## Screening crystals of space group Fmmm by maximum zone-centre phonon frequency without LO shift

Among 13 crystals of space group Fmmm, we seek one whose maximum zone-centre phonon frequency without LO shift is 463.60 cm⁻¹ within 10.00 cm⁻¹, calculating candidates one by one with PET-MAD-S 1.6 in UPET 0.3.1. Previous calculations provide the mean nearest-neighbour distance for all of the candidates. These values are given below.

| candidate | mean nearest-neighbour distance (Å) |
|---|---|
| SiGe | 2.390 |
| V2F | 1.907 |
| In2TeS | 2.831 |
| Ti2W5 | 2.737 |
| SiC | 1.745 |
| W2Mo | 2.739 |
| CaSbCl | 2.827 |
| Ga2TeS | 2.615 |
| Ta2Mo | 2.750 |
| Nb2W3 | 2.755 |
| CaSbI | 3.055 |
| Nb3W2 | 2.758 |
| W3Mo2Si10 | 2.583 |

The choice is guided by earlier results for crystals of space group Fmmm, in which the maximum zone-centre phonon frequency without LO shift is mostly lower where the mean nearest-neighbour distance is larger. For W2Mo, the first crystal calculated, the maximum zone-centre phonon frequency without LO shift is 200.13 cm⁻¹. To raise the result, a candidate with a smaller mean nearest-neighbour distance is needed, and SiGe (2.390 Å) is calculated next, giving 492.98 cm⁻¹. The next candidate, W3Mo2Si10, has a larger mean nearest-neighbour distance, namely 2.583 Å, since the last result was too high. Its value is 443.26 cm⁻¹. After three runs, the search ends without a match. The rule that guided it, together with the values obtained, points to a mean nearest-neighbour distance between 2.390 Å and 2.583 Å for a target of 463.60 cm⁻¹, but no candidate left untried lies in that range. Of the crystals computed, W3Mo2Si10 came closest, with 443.26 cm⁻¹.